Biaxial strain in the (111) plane as a control on the density of Mg3ZnTe4 (P-43m)

At which biaxial strain in the (111) plane does the density of Mg3ZnTe4 (P-43m) reach 4.002 g/cm³, within 0.010 g/cm³? We answer this with PBEsol calculations in VASP. The calculations can be set up for the following settings and no others: 0, +1.5, +3 and +4.5 %.

At 0 %, the first calculation yields 4.208 g/cm³. The value so far is too high. Since stretching a crystal usually lowers its density, the next run uses +1.5 %. It gives 4.136 g/cm³.

The linear estimate from the last two runs is about +4.3 %. We use the closest setting, +4.5 %, and get 3.998 g/cm³. The value is close enough to the target, so the search ends after three runs.

The following table summarizes every run in the order in which it was performed.

\begin{tabular}{lr}
\hline
strain (\%) & density (g/cm³) \\
\hline
0 & 4.208 \\
1.5 & 4.136 \\
4.5 & 3.998 \\
\hline
\end{tabular}